At which biaxial strain in the (001) plane does the Drude plasma energy of Hf2Ge (I4/mcm) reach 3.650 eV, within 0.010 eV? PBEsol calculations in the unnamed code answer this. No setting other than -0.75, 0, +0.75 and +1.5 % can be run.

A first calculation at -0.75 % yields 3.912 eV. The first run used an end setting of the range and its result was too high, so only settings on one side remain. The next is 0 %, which gives 3.814 eV.

The linear estimate from the last two runs is about +1.26 %, so the next run is at +1.5 %, the closest available setting: 3.656 eV. That meets the target 3.650 eV within the tolerance. Search complete after three runs.